### Dependence of the formation energy of CaAgAs (P-62m) on share of As replaced by P

A series of r2SCAN calculations with VASP 6.6.1 was used to identify the share of As replaced by P at which the formation energy of CaAgAs (P-62m) comes to -0.8780 eV/atom, within 0.0020 eV/atom. Calculations are available only at the following settings: 0, 33.3, 66.7 and 100 %.

The search started at 33.3 % with a result of -0.8880 eV/atom. This lies below the target. A second run at 0 %, needed to determine the direction of change, yields -0.9043 eV/atom. From a linear estimate based on the last two runs, the target should be reached near 54 %. The run at 66.7 %, the nearest available setting, gives -0.8771 eV/atom. This lies within the tolerance of the target value, and the search therefore stops here.